## Identifying a crystal with a prescribed substitution energy among selenium-doped crystals that contain arsenic

The goal was to identify which of 16 selenium-doped crystals that contain arsenic has a substitution energy of −0.86 eV to within 0.07 eV. For this purpose, the substitution energy was calculated with PBEsol in the unnamed code, one candidate after another.

For each candidate, the change in volume per atom obtained in earlier calculations is given in the table below.

| candidate | crystal structure | defect | change in volume (%) |
|---|---|---|---|
| Ag3AsS4 | Pmn2_1 | Se-doped, cell of 32 atoms | 0.79 |
| Nb4As3P | Cm | Se-doped, cell of 48 atoms | 0.43 |
| ZnSnAs2 | I-42d | Se-doped, cell of 32 atoms | 1.01 |
| CdSiAs2 | I-42d | Se-doped, cell of 32 atoms | 0.84 |
| In8As5N3 | I-4m2 | Se-doped, cell of 32 atoms | 0.40 |
| Sc3B5As8 | Pm | Se-doped, cell of 32 atoms | 1.02 |
| GaAs | Pa-3 | Se-doped, cell of 32 atoms | 1.05 |
| AlGa4InAs2P4 | Cm | Se-doped, cell of 36 atoms | 1.17 |
| AlInAsP | Pmm2 | Se-doped, cell of 32 atoms | 1.34 |
| Ga6In2Sb3As5 | P3m1 | Se-doped, cell of 48 atoms | −0.59 |
| AlIn3BiAs3 | Amm2 | Se-doped, cell of 32 atoms | −1.23 |
| Cd2Si2As3P | C2 | Se-doped, cell of 32 atoms | 1.74 |
| HfMoAs2 | Imm2 | Se-doped, cell of 36 atoms | 0.06 |
| GaIn3BiAs3 | Amm2 | Se-doped, cell of 32 atoms | 1.22 |
| In7Sb2As5 | C2/m | Se-doped, cell of 28 atoms | −1.03 |
| FeAsS | P2_1/c | Se-doped, cell of 36 atoms | 0.43 |

The choice of candidates was guided by earlier results for selenium-doped crystals that contain arsenic, in which a larger change in volume per atom mostly goes together with a higher substitution energy.

The search started with Se-doped AlGa4InAs2P4, whose substitution energy comes out as 0.56 eV. This is above the target, so we turned to a crystal with a smaller change in volume per atom, namely Se-doped Ga6In2Sb3As5 (−0.59 %), which gives −0.81 eV. The crystal thus meets the target of −0.86 eV within the tolerance and is the one the search was aimed at.